The aim is to find the biaxial strain in the (001) plane that brings the minimum direct gap of CdTe (zinc blende) to 0.803 eV within 0.006 eV. We calculate this with PBE+D3(BJ) in PySCF. Before these calculations, the crystal structures are relaxed with PBEsol. We compute this quantity only at 0, +0.5, +1 and +1.5 %.

Starting at +1.5 %, we obtain a value of 0.726 eV. The search starts at one end of the range, where the value turns out too low. The remaining settings all lie on one side, and the run with +1 % returns 0.762 eV.

Drawing a straight line through the two latest results places the target at about +0.43 %. At the nearest setting, +0.5 %, we find 0.800 eV. The result meets the tolerance, and no further runs are needed.